### Which pressure gives Sr2MoO4 (I4/mmm) the wanted lattice parameter a

Runs with PBEsol in VASP determine at which pressure the lattice parameter a of Sr2MoO4 (I4/mmm) equals 3.8380 Å, within 0.0020 Å. For this question, the workflow performs runs at 0, 2, 4 and 6 GPa and at no intermediate setting.

We start at 0 GPa and obtain 3.8788 Å. Because pressure usually shortens the lattice parameters, a result that is too high points to 2 GPa as the next setting. That run gives 3.8640 Å. A linear estimate from the last two runs puts the target near 5.5 GPa. We run at 6 GPa, the closest available setting, and obtain 3.8370 Å. This value falls within the tolerance, and the search concludes.

The runs described above appear below in the order in which they were carried out.

\begin{tabular}{lr}
\hline
pressure (GPa) & a (Å) \\
\hline
0 & 3.8788 \\
2 & 3.8640 \\
6 & 3.8370 \\
\hline
\end{tabular}